**Locating a required change in volume per atom among point defects in crystals that contain selenium**

The question is which of 12 point defects in crystals that contain selenium reaches a change in volume per atom of 2.3 % to within 0.2 %. Candidates are calculated one after another with rev-vdW-DF2 in VASP 6.6.1. Earlier calculations give the following values of distance to the site's neighbours for the candidates.

```
candidate,crystal structure,defect,mean distance to neighbours (Å)
ZrSnSeS3,P3m1,"P-doped, cell of 24 atoms",2.589
Mo2TeSeS2,P3m1,"P-doped, cell of 24 atoms",2.454
Ga3InSe3S,P3m1,"Al-doped, cell of 32 atoms",2.435
NbWSe4,P-3m1,25% Bi,2.964
ScGe2SbSe5,P3m1,12.5% Ga,2.834
HfMoTeSe3,P3m1,"V-doped, cell of 24 atoms",2.534
Al8Se7S,Pm,"I-doped, cell of 32 atoms",2.852
Sb4Se3S3,Pm,16.7% As,2.746
InSe,R3m,"Cl-doped, cell of 28 atoms",2.744
GeSb2Te3Se,R3m,"P-doped, cell of 28 atoms",2.664
HfTaSe4,P-3m1,"Nb-doped, cell of 24 atoms",2.638
TaSnSe2S2,Pm,"Sb-doped, cell of 24 atoms",2.882
```

Within point defects in crystals that contain selenium, the distance to the site's neighbours and the change in volume per atom have so far tended to rise together, those with a larger distance to the site's neighbours mostly having a larger change in volume per atom. This informs the selection.

Candidate 1: P-doped ZrSnSeS3. Result: -1.9 %. Too low. Moving to a larger distance to the site's neighbours, the search takes NbWSe4 with 25% Bi, whose distance to the site's neighbours is 2.964 Å, and obtains 2.4 %. That identifies the crystal in question, and the search stops here.